A search was made for the biaxial strain in the (001) plane at which the in-plane stress of TiSiO4 (Cmmm) equals 4.717 GPa to within 0.500 GPa, using LDA as implemented in SIESTA. Only the settings -1, -0.5, +0.5 and +1 % can be examined, as the runs are restricted to these values.

Starting at -1 %, the calculation gives -5.099 GPa. Because more stretching needs more tensile stress, a result that is too low points to the side of the range where -0.5 % lies, and the run at that setting gave -2.442 GPa. From the last two runs, a linear estimate puts the target at roughly +0.85 %. The closest setting that can be used is +1 %, where the value is 4.749 GPa. That result falls within the tolerance, which brought the search to an end.